This search goes through 11 crystals of space group R3m that contain antimony to find one with an elastic constant C13 of 66.3 GPa, within 2.0 GPa. The elastic constant C13 is calculated with SevenNet-l3i5 in SevenNet, one candidate at a time. Since the mean nearest-neighbour distance of each candidate was calculated earlier, we can list it right away:

```
candidate    mean nearest-neighbour distance (Å)
In5Sb4As                                    2.82
Al4SbAs2P                                   2.47
Al8Sb3AsP4                                  2.46
TiCrCoNiSb2                                 2.52
AlGaIn2Sb4                                  2.75
Li4CuAgSb2                                  2.78
Li3SbTe3S                                   2.55
CaZrNi2Sb2                                  2.65
AlInSbN                                     2.17
Al5SbAs3P                                   2.48
B4SbAs5                                     2.15
```

Among crystals of space group R3m that contain antimony, those with a larger mean nearest-neighbour distance have mostly shown a lower elastic constant C13 in earlier results. That rule guides the choice here.

1. We begin with Al4SbAs2P. Its calculated elastic constant C13 is 38.9 GPa.
2. That falls short, so the next candidate is AlInSbN, with a smaller mean nearest-neighbour distance of 2.17 Å. Its result is 53.0 GPa.
3. Because the result is too low, we choose B4SbAs5, whose mean nearest-neighbour distance of 2.15 Å is smaller. Its result is 65.8 GPa.

This is the crystal we were looking for, so the search is finished.